The question here is which of 12 crystals of four elements has a mean nearest-neighbour distance of 2.21 Å, within 0.04 Å. We calculate the mean nearest-neighbour distance one candidate at a time with PET-OMat-S in UPET.

Here is the mean atomic mass of each candidate, known before the search starts.

```json
[
  {"candidate": "La2AlBiO6 (I4/m)", "mean atomic mass (u)": 61},
  {"candidate": "ScInC3N6 (Cm)", "mean atomic mass (u)": 25},
  {"candidate": "AlGaSbAs (P3m1)", "mean atomic mass (u)": 73},
  {"candidate": "MnFeCo3Ni3 (P4mm)", "mean atomic mass (u)": 58},
  {"candidate": "Cs4SnPb3I12 (Pm)", "mean atomic mass (u)": 140},
  {"candidate": "TaWMo2N2 (P4mm)", "mean atomic mass (u)": 97},
  {"candidate": "TaNb4W2Mo3 (Amm2)", "mean atomic mass (u)": 121},
  {"candidate": "ZrZnCu2S4 (I-42m)", "mean atomic mass (u)": 51},
  {"candidate": "ZnCu2GeSe4 (I-42m)", "mean atomic mass (u)": 73},
  {"candidate": "Sn2PbTe2Se (P2_1/m)", "mean atomic mass (u)": 130},
  {"candidate": "Hf4TiNbN6 (P3m1)", "mean atomic mass (u)": 78},
  {"candidate": "MnPtSiGe (P2_1)", "mean atomic mass (u)": 88}
]
```

Earlier results for crystals of four elements show that those with a higher mean atomic mass mostly have a larger mean nearest-neighbour distance, and we use this to guide the choice. The first candidate is ScInC3N6, which gives 1.40 Å. As the result falls short of the target, Hf4TiNbN6, with a higher mean atomic mass of 78 u, is calculated next and gives 2.23 Å. This result is close enough to 2.21 Å, which makes it the crystal we were after.